Tuning the change in volume per atom of Ti2AlAuO6 (P4/mmm) by pressure

For Ti2AlAuO6 (P4/mmm), we look for the pressure that gives a change in volume per atom of -2.902 % within 0.200 %, using r2SCAN calculations in the unnamed code. Runs are possible only at 3, 6, 9 and 12 GPa, and the search therefore stays within this set.

At 12 GPa, the first calculation yields -5.397 %.

The first run uses the outermost setting and returns a value that is too low, so every remaining candidate lies on one side of it. The next run uses 6 GPa and gives -2.893 %.

With this result inside the tolerance around the target of -2.902 %, the search concludes after two runs.